The task is to find the biaxial strain in the (001) plane at which Ba2ZrPbO6 (P4/mmm) has a volume per atom of 15.626 Å³, within 0.040 Å³. Each trial is a PBEsol calculation in VASP. The settings at which a run can be made are -1.2, 0, +1.2 and +2.4 %, and none besides.

We begin at 0 % and obtain 15.095 Å³.
It is known that stretching a crystal usually gives it more volume. With the present result too low, that points us towards +2.4 %, and the calculation there gives 15.635 Å³.
We are within the tolerance, so the search is complete.
Interpolated between the runs, the setting for exactly 15.626 Å³ comes out at about +2.36 %.